Finding the biaxial strain in the (010) plane that gives VWMo2S8 (Imm2) a chosen mean nearest-neighbour distance

For VWMo2S8 (Imm2), what biaxial strain in the (010) plane gives a mean nearest-neighbour distance of 2.3791 Å within 0.0010 Å? Calculations with rev-vdW-DF2, done in VASP, will tell us. The available settings are -3.6, -2.4, -1.2 and 0 %. Any answer therefore has to be one of these values.

The first run, at 0 %, gives 2.3872 Å. The result so far is too high. Since stretching a crystal usually moves its atoms apart, the next setting should lie on the side that corrects this, so we ran -2.4 %, which gave 2.3709 Å. From a linear estimate based on the last two runs, about -1.2 % should reach the target. The closest setting available is -1.2 %, giving 2.3788 Å. That is close enough to the target of 2.3791 Å, and no further runs were needed. In total the search took three runs.